Among 12 crystals that contain boron, we looked for a band gap of 1.025 eV, within 0.090 eV. The band gap was computed with optB86b-vdW in VASP for one candidate at a time. We took the structures from earlier relaxations with rev-vdW-DF2.

For each candidate, the table gives the known mean atomic mass.

| candidate | structure | mean atomic mass (u) |
|---|---|---|
| AlB2N3 | Cm | 15 |
| AlB2P3 | Cmcm | 24 |
| B6AsN5 | R32 | 17 |
| B6SbN5 | R32 | 21 |
| AlBN2 | P-3m1 | 16 |
| AlBAs2 | Pmm2 | 47 |
| AlB3As2N2 | Pmm2 | 30 |
| InB7N8 | Cmm2 | 19 |
| InBN2 | P-3m1 | 38 |
| BN | R3m | 12 |
| AlBN2 | Pmm2 | 16 |
| AlBP2 | Pmm2 | 25 |

Among crystals that contain boron, a higher mean atomic mass mostly goes with a smaller band gap, according to earlier results. This trend guided the search.

AlBN2 (P-3m1) was calculated first. It gives 1.996 eV. The value is too high. The next candidate, AlB2P3, has a higher mean atomic mass of 24 u and gives 0.553 eV. A straight line through the last two results points to a mean atomic mass near 21 u. The nearest candidate left is B6SbN5 (21 u), and it gives 0.971 eV. The result lies within the tolerance. This crystal is the one sought for a target of 1.025 eV, found after three runs.